The task: among 9 crystals of the Cu3Au type, find one whose maximum zone-centre phonon frequency without LO shift is 246 cm⁻¹, within 4 cm⁻¹. We run SevenNet-0 in SevenNet 0.13.0 for one crystal at a time. We already know the mean nearest-neighbour distance of each candidate from earlier calculations:

| candidate | mean nearest-neighbour distance (Å) |
|---|---|
| InPt3 | 2.866 |
| AlPt3 | 2.775 |
| TiAg3 | 2.922 |
| Co3W | 2.547 |
| ThPt3 | 2.999 |
| TiCu3 | 2.614 |
| GaNi3 | 2.529 |
| TaHg3 | 3.086 |
| GaPt3 | 2.790 |

Earlier results for crystals of the Cu3Au type show that those with a larger mean nearest-neighbour distance mostly have a lower maximum zone-centre phonon frequency without LO shift. We use this to guide the choice.

Our first calculation is for AlPt3. It gives 150 cm⁻¹.

This is too low, so we go to a crystal with a smaller mean nearest-neighbour distance. That is GaNi3, with 2.529 Å. Its result is 247 cm⁻¹.

This is the crystal we were looking for.